We are looking among 8 crystals that contain niobium for one with a Debye temperature of 576 K, to within 5 K. Each candidate is calculated separately with MACE-MPA-0 in MACE.

Before starting, it helps to have the volume per atom of each candidate at hand. These values come from earlier calculations:

```
candidate,structure,volume per atom (Å³)
NbCr2WN2,P4/nmm,10.98
HfNbO4,P-42_1m,12.58
TiNb,Cmmm,17.58
Li4TaNb3O12,R3,11.07
ZrHf2NbO8,Cmmm,12.80
TaNbAl2O8,P2,10.41
Nb3Al,R-3m,17.61
HfNb2NiSi4,Pm,14.98
```

For crystals that contain niobium, earlier results show a Debye temperature that is mostly lower where the volume per atom is larger. We let this guide which candidate to try.

We begin with NbCr2WN2 and obtain 468 K. Too low. The next candidate is TaNbAl2O8, with a smaller volume per atom of 10.41 Å³, and it gives 574 K. This is close enough to the target of 576 K, and the search ends with this crystal after two runs.